The search covers 10 single layers. Goal: an effective hole mass of 0.4 mₑ, within 0.1 mₑ. Each candidate is run separately with PBEsol in Quantum ESPRESSO 7.5. The minimum direct gap of every candidate is known from earlier calculations and listed below.

| candidate | minimum direct gap (eV) |
|---|---|
| Sn4TeSeS2 | 0.813 |
| PbCl2 | 3.583 |
| LiBiCl4 | 3.104 |
| Sn4SeS7 | 1.367 |
| KBiCl4 | 2.844 |
| Mo3TeS5 | 1.695 |
| AlHO2 | 4.297 |
| ZnI2 | 2.303 |
| Ge4TeSe3 | 0.798 |
| Pb4TeSeS2 | 1.133 |

Earlier results for single layers show that a larger minimum direct gap mostly goes with a larger effective hole mass. This guides the choice.

1. First up: Ge4TeSe3. Result: 0.1 mₑ.
2. Too low. A crystal with a larger minimum direct gap comes next: Pb4TeSeS2, at 1.133 eV. It gives 0.2 mₑ.
3. The last two points suggest, on a straight line, a minimum direct gap of about 1.803 eV. With 1.695 eV, Mo3TeS5 is the closest remaining choice, giving 0.7 mₑ.
4. A straight line through the last two results puts the target at a minimum direct gap of about 1.358 eV. Closest among those left is Sn4SeS7 (1.367 eV), which gives 0.5 mₑ.

The search ends here, after four runs. This crystal is the one sought.